# Pressure as a handle on the lattice parameter c of Nb3Sb2 (R-3m)

The question is at which pressure the lattice parameter c of Nb3Sb2 (R-3m) reaches 21.77 Å, within 0.02 Å. I answered it with PET-OMat-S calculations in UPET. Runs are limited to 0, 1, 2 and 4 GPa, and no other settings are available.

The first setting tried is 0 GPa, which gives 21.88 Å. The current value is too high, and pressure usually shortens the lattice parameters. That makes 2 GPa the sensible next step. It gave 21.68 Å. A straight line through the last two runs hits the target at about 1.1 GPa. The nearest setting available is 1 GPa, which gives 21.78 Å. This one is inside the tolerance, which ends the search.